Selecting crystals that contain gallium by maximum zone-centre phonon frequency without LO shift

Which of 12 crystals that contain gallium has a maximum zone-centre phonon frequency without LO shift of 382 cm⁻¹, within 20 cm⁻¹? Candidates are calculated one after another with PBEsol in VASP. The table lists the volume per atom for each candidate, known from earlier calculations.

```json
[
  {"candidate": "YScGaInN4", "structure": "P2/m", "volume per atom (Å³)": 12.06},
  {"candidate": "GaAuTe2", "structure": "I-42d", "volume per atom (Å³)": 29.49},
  {"candidate": "GaN", "structure": "NiAs type", "volume per atom (Å³)": 9.64},
  {"candidate": "GaIn3As3P", "structure": "R3m", "volume per atom (Å³)": 26.17},
  {"candidate": "Ga3AsP2", "structure": "Imm2", "volume per atom (Å³)": 20.89},
  {"candidate": "ScAlGa2O6", "structure": "R-3", "volume per atom (Å³)": 10.27},
  {"candidate": "GaAgO2", "structure": "P3m1", "volume per atom (Å³)": 13.17},
  {"candidate": "Ti2AlGa", "structure": "Pmmm", "volume per atom (Å³)": 15.41},
  {"candidate": "Ga2CuSbS2", "structure": "I-4m2", "volume per atom (Å³)": 21.56},
  {"candidate": "GaSbN2", "structure": "P3m1", "volume per atom (Å³)": 15.79},
  {"candidate": "Ga5As3P2", "structure": "Imm2", "volume per atom (Å³)": 21.59},
  {"candidate": "Al2GaBN4", "structure": "I-4", "volume per atom (Å³)": 9.38}
]
```

In earlier results for crystals that contain gallium, crystals whose volume per atom is larger mostly had a lower maximum zone-centre phonon frequency without LO shift. The search follows this rule within the family.

Starting with Ga2CuSbS2 gives 317 cm⁻¹. The value is below the target. A candidate with a smaller volume per atom, Ga3AsP2 at 20.89 Å³, gives 370 cm⁻¹. Here the crystal that was looked for is found, and no further candidates are needed.